The aim is to find, among 15 films that contain gallium, one with an ionisation energy of 5.089 eV (tolerance 0.060 eV). Each candidate is calculated in turn with SCAN in VASP. Prior to these runs, each structure was relaxed with r2SCAN. Earlier calculations give the band gap of each candidate:

| candidate | crystal structure | film | band gap (eV) |
|---|---|---|---|
| AgGaS2(110) | I-42d | 6.1 Å | 2.328 |
| Al4GaSb5(100) | Imm2 | 6.5 Å | 0.200 |
| AlGa2As2P(010) | Cm | 4.0 Å | 2.050 |
| Al4GaAsP4(11-20) | R3m | 5.8 Å | 0.661 |
| GaAs(110) | zinc blende | 16.0 Å | 1.090 |
| Sr2TaGaO6(100) | I4/m | 11.1 Å | 3.691 |
| Ga2InSb3(100) | I-4m2 | 8.9 Å | 0.528 |
| AlGa2Sb3(11-20) | P3m1 | 8.8 Å | 0.794 |
| Ga2InAs3(010) | Imm2 | 6.2 Å | 0.310 |
| Al2GaSb3(11-20) | P3m1 | 6.5 Å | 0.181 |
| Al3Ga2Sb5(100) | Imm2 | 6.5 Å | 0.181 |
| GaInSb2(11-20) | R3m | 9.1 Å | 0.699 |
| GaAlAs2(100) | Pmn2_1 | 6.0 Å | 0.562 |
| Ga2O3(0001) | R-3c | 6.7 Å | 3.587 |
| LiGaO2(100) | Pna2_1 | 8.1 Å | 2.348 |

For films that contain gallium, earlier results mostly pair a larger band gap with a higher ionisation energy, and this guides the search. The search begins with Al4GaAsP4(11-20), at 5.724 eV. Since the value is too high, we pick Al2GaSb3(11-20) with its smaller band gap (0.181 eV) and obtain 4.996 eV. The last two results, joined by a straight line, suggest a band gap of roughly 0.242 eV. The remaining candidate nearest to it, Al4GaSb5(100) at 0.200 eV, yields 5.049 eV. The target, 5.089 eV, is met within tolerance, so the search ends with this crystal after three runs.